Determination of the biaxial strain in the (001) plane that gives TaNbAl2O8 (Cm) a specified band gap

Calculations with PBE in CP2K are used to find the biaxial strain in the (001) plane that brings the band gap of TaNbAl2O8 (Cm) to 3.52 eV within 0.01 eV. Calculations are available only at the following settings: -3, -2, -1 and 0 %.

The starting point is -1 %. The result there is 3.35 eV.

The result lies below the target. To establish the direction, a second run is carried out at -3 %, which yields 3.52 eV.

This satisfies the tolerance, and the search is concluded.